This section finds the pressure that gives LiMgAs (half-Heusler) a lattice parameter a of 5.94 Å, within 0.02 Å. All runs used LDA+SOC as implemented in VASP. Only 0, 5, 10 and 20 GPa are available as settings for the runs.

A first calculation at 0 GPa yields 6.09 Å. It is known that pressure usually shortens the lattice parameters. The result so far was too high, so the next setting was 5 GPa. This gave 5.93 Å. The result is close enough to 5.94 Å, so no further runs were needed. The exact value of 5.94 Å corresponds to about 4.69 GPa, interpolated between the runs.